### Search over biaxial strain in the (100) plane for a set density of states near the Fermi level of VSnSe2S2 (Pm)

The density of states near the Fermi level of VSnSe2S2 (Pm) should come to 0.51 states/eV per atom (tolerance 0.01 states/eV per atom). The biaxial strain in the (100) plane is varied, and each setting is calculated with rev-vdW-DF2 in VASP. Calculations are limited to 0, +1.5, +3 and +4.5 %.

At 0 % the result is 0.46 states/eV per atom. With the first run at the end of the range and the result too low, the search can only go one way. +1.5 % comes next and gives 0.47 states/eV per atom. The step helped but fell short. Next is +3 %, with 0.51 states/eV per atom. That is within the tolerance of the target, so the search stops here.